We seek the biaxial strain in the (010) plane at which FeP (Pnma) has a maximum atomic spin moment of 0.669 μB, within 0.005 μB. The answer comes from PBE calculations in GPAW. The available settings are -3, -2, -1 and 0 %. No others can be used.

At -2 %, the first run yields 0.611 μB. This value is too low. With only one run, the direction is open. A second run at -3 % gives 0.573 μB. That step made things worse. The next run is on the other side, at -1 %, and gives 0.642 μB. The last two runs define a straight line. It meets the target near -0.2 %. The nearest setting we can use is 0 %, which gives 0.669 μB. This is close enough to the target of 0.669 μB. The search stops here.